# Which of the crystals that contain nitrogen has the wanted minimum direct gap?

Among 9 crystals that contain nitrogen, the one with a minimum direct gap of 1.0 eV is to be found, to within 0.1 eV. The candidates are calculated one at a time in VASP 6.6.1 with MGGAC. The crystal structures used here had been relaxed beforehand with a different method, HSE06. For all candidates, the mean atomic mass is known in advance. It is given in the table below.

| candidate | mean atomic mass (u) |
|---|---|
| LaSc3InN5 (Imm2) | 45.86 |
| YSc3InN5 (Imm2) | 40.86 |
| Al3Si5N9O (Pbcm) | 20.19 |
| YSc2InN4 (P4mm) | 43.71 |
| SrN6 (Fddd) | 24.52 |
| Sc2GaInN4 (P4mm) | 41.31 |
| Sc2AlInN4 (P4mm) | 35.97 |
| Lu3Si5N9O (Pbcm) | 44.86 |
| Sc3GaInN5 (Imm2) | 38.94 |

Among crystals that contain nitrogen, a higher mean atomic mass has mostly been found together with a smaller minimum direct gap in earlier results. The search is guided by this rule.

The search is started with SrN6. Its minimum direct gap comes out as 4.5 eV. The value is too high. The next candidate is therefore LaSc3InN5, whose mean atomic mass of 45.86 u is higher, and 0.7 eV is found for it. From the last two results, a straight line suggests a mean atomic mass of about 44.18 u. The candidate closest to this is YSc2InN4, with 43.71 u, and a value of 1.0 eV is found. The target, 1.0 eV, is met within the tolerance, so the search ends with this crystal after three runs.